I used PBEsol in VASP 6.6.1 to find which of 12 films with (010) faces that contain selenium reaches an ionisation energy of 4.76 eV. The tolerance was 0.06 eV, and each run covered one candidate.

I looked up the mean nearest-neighbour distance for each candidate in earlier calculations. The table below lists them.

| candidate | crystal structure | film | mean nearest-neighbour distance (Å) |
|---|---|---|---|
| Cu2SiSeS2(010) | Imm2 | 5.5 Å | 2.1716 |
| Sn2Sb2Te4Se(010) | Cm | 6.1 Å | 2.7972 |
| GeSnSb2Te3Se2(010) | Cm | 5.9 Å | 2.6858 |
| Bi3SbTe5Se(010) | Cm | 4.3 Å | 2.7774 |
| SnPb2TeSe2(010) | Immm | 13.1 Å | 2.9072 |
| Sb4Te5Se(010) | C2/m | 4.2 Å | 2.7204 |
| MgCd2Te2Se(010) | Cm | 11.2 Å | 2.6452 |
| Na2CdSnSe4(010) | C2/m | 8.0 Å | 2.6601 |
| Pb5Te3Se2(010) | C2/m | 9.5 Å | 3.0367 |
| Zn3Hg2SeS4(010) | Imm2 | 4.0 Å | 2.3057 |
| Zn5SeS4(010) | Cm | 5.7 Å | 2.2813 |
| Cd5Se2S3(010) | Cm | 8.4 Å | 2.5011 |

For films with (010) faces that contain selenium, earlier results link the two properties in opposite directions. Those with a larger mean nearest-neighbour distance mostly have a lower ionisation energy. I picked candidates on that basis. Zn3Hg2SeS4(010) came first. Its ionisation energy is 5.37 eV. The value is too high. Next came Cd5Se2S3(010), with a larger mean nearest-neighbour distance of 2.5011 Å. That gives 5.87 eV. Cd5Se2S3(010) took the result further from the target. That shows the mean nearest-neighbour distance is only a rough guide. Since the result is too high, the next candidate should have a larger mean nearest-neighbour distance. We take SnPb2TeSe2(010) (2.9072 Å) and get 4.04 eV. Joining the last two results with a straight line, the target falls at a mean nearest-neighbour distance of about 2.7474 Å. Of the remaining crystals, Sb4Te5Se(010) is closest, at 2.7204 Å. It gives 4.84 eV. The linear estimate from the last two results points to a mean nearest-neighbour distance near 2.7391 Å. The closest remaining candidate is Bi3SbTe5Se(010), with 2.7774 Å. Its result is 4.79 eV. The answer is Bi3SbTe5Se(010), at 4.79 eV.